The aim is to find the pressure at which the maximum zone-centre phonon frequency without LO shift of InSb (zinc blende) reaches 194.92 cm⁻¹, within 2.00 cm⁻¹. Calculations with PBE in CP2K 2026.2 are used to answer this. Only the settings 0, 2, 4, 6 and 8 GPa were available for the runs.

A first calculation at 0 GPa returns 164.17 cm⁻¹. The opening run sat at one end of the available settings, and the value it produced was too low. The remaining candidates all lie on one side, so 2 GPa comes next. Its result is 175.66 cm⁻¹. A straight line through the last two runs reaches the target at about 5.4 GPa. The nearest available setting is 6 GPa, which gives 193.65 cm⁻¹. This is within the tolerance of the target, so the search ends here.